In this section, the strain along [001] under uniaxial stress was sought at which the band gap of AlGaO3 (Cm) reached 3.032 eV to within 0.004 eV. The runs were made with PBEsol in CP2K 2026.2. No settings other than -0.8, 0, +0.8 and +1.6 % could be used for the runs.

A first run was made at 0 %. It gave 3.005 eV. As the result lay below the target and the direction was not yet known, a second run was made at +1.6 %. This gave 2.946 eV. A straight line through the two most recent runs met the target at roughly -0.73 %. Since -0.8 % was the nearest available setting, it was taken next. It gave 3.032 eV. This result met the target of 3.032 eV within the tolerance, which ended the search after three runs.